**Finding the crystal among crystals that contain aluminium with the wanted effective electron mass**

The task is to pick out, from 16 crystals that contain aluminium, one with an effective electron mass of 0.409 mₑ within 0.030 mₑ. The candidates are calculated singly with PBE in Quantum ESPRESSO 7.5. Earlier calculations already give the band gap of each candidate, listed below.

| candidate | band gap (eV) |
|---|---|
| Al3Ga2As3P2 (R3m) | 1.023 |
| AlGa4In3O12 (P-3m1) | 1.639 |
| AlGaCu2O4 (P-3m1) | 1.208 |
| LuYAl2O6 (I-42m) | 3.880 |
| AlInO3 (Cc) | 2.272 |
| YAlO3 (R32) | 4.145 |
| AlGaN2O8 (C2) | 4.245 |
| Al5SbAs3P (Imm2) | 1.102 |
| Al8AsP7 (R3m) | 1.284 |
| YSc2AlN4 (P2/m) | 0.328 |
| Y2ScAlO6 (Cm) | 3.844 |
| AlIn4P5 (Imm2) | 0.827 |
| Al2GaPN2 (P2_1) | 2.576 |
| Al2GaBN4 (Fmm2) | 2.869 |
| Al3In2As3P2 (R3m) | 0.729 |
| AlAgMo2O8 (P2) | 1.042 |

Among crystals that contain aluminium, a larger band gap has mostly gone with a larger effective electron mass in earlier results, so that is our guide here. Starting with LuYAl2O6, we get an effective electron mass of 0.733 mₑ. The value is too high, so we went for Al2GaBN4, which has a smaller band gap of 2.869 eV. It gives 0.413 mₑ. This crystal meets the target of 0.409 mₑ, which completes the search.